I searched for the biaxial strain in the (0001) plane at which the volume per atom of TiWN2 (P-6m2) is 9.515 Å³, give or take 0.020 Å³, using PBEsol in VASP. Keep in mind that the calculations can only be done at -1, 0, +1 and +2 %.

Starting at 0 %, the calculation gave 9.651 Å³. With the current value too high, and given that stretching a crystal usually gives it more volume, the sensible next step was -1 %. It produced 9.520 Å³. That was close enough, so the search ended after two runs.